### Search over strain along [0001] under uniaxial stress for a chosen c-axis product of resistivity and mean free path of CuPt (R-3m)

The task is to find the strain along [0001] under uniaxial stress at which the c-axis product of resistivity and mean free path of CuPt (R-3m) reaches 13.138 ×10⁻¹⁶ Ω m², within 0.200 ×10⁻¹⁶ Ω m². Each run is a PBEsol calculation in the unnamed plane-wave code. The workflow accepts 0, +1.5, +3 and +4.5 % as settings and no others.

The search starts at 0 %, where the result is 14.415 ×10⁻¹⁶ Ω m². With the first run at an end of the range and its value too high, only one direction is left to explore. The workflow continues with +3 %: 12.254 ×10⁻¹⁶ Ω m². The linear estimate from the last two runs is about +1.8 %. The run at +1.5 %, the closest available setting, gives 13.091 ×10⁻¹⁶ Ω m². With this result inside the tolerance, the workflow finishes after three runs.